# Searching among films that contain tin for a given electron affinity

The goal is an electron affinity of 4.253 eV, to within 0.020 eV, among 8 films that contain tin. Candidates are calculated one after another with optB86b-vdW in VASP. Structures were relaxed beforehand with PBE. For every candidate, the band gap is already available from previous calculations and is listed below.

| candidate | crystal structure | film | band gap (eV) |
|---|---|---|---|
| SiGeSn2(110) | Imm2 | 12.4 Å, H-capped | 0.55 |
| Sn2PbS3(10-10) | P-3m1 | 14.5 Å | 0.75 |
| SnS(010) | Pnma | 6.0 Å | 0.88 |
| SnPb2S3(010) | P2_1/m | 8.4 Å | 1.34 |
| SnO2(001) | rutile | 9.7 Å | 0.45 |
| CdSnTe2(11-20) | R-3m | 4.4 Å | 0.81 |
| SiGe2Sn(11-20) | R3m | 8.4 Å, H-capped | 0.91 |
| Ge3Sn(11-20) | R3m | 8.5 Å, H-capped | 0.60 |

In earlier results for films that contain tin, band gaps and electron affinities mostly move in opposite directions: a larger band gap, a smaller electron affinity. The selection follows this trend.

We start with SiGe2Sn(11-20) and obtain 3.809 eV. The value falls short of the target, so the next candidate has a smaller band gap. CdSnTe2(11-20), at 0.81 eV, gives 4.255 eV. It meets the target 4.253 eV, and the search ends with this crystal.